# Finding the right pressure for a target band gap of WS2 (R3m)

The question here: at what pressure does the band gap of WS2 (R3m) reach 1.092 eV, within 0.010 eV? We answer it with G0W0@PBE calculations in VASP 6.6.1. The geometries come from an earlier relaxation with PBE+D3(BJ). Calculations can be done at 0, 1.5, 3 and 4.5 GPa and at no other settings.

The first run, at 0 GPa, gives 1.300 eV.

We started at the edge of the range and landed too high. From here the search can only go one way, so we try 3 GPa. This gives 1.090 eV.

This is within the tolerance, and no further runs are needed.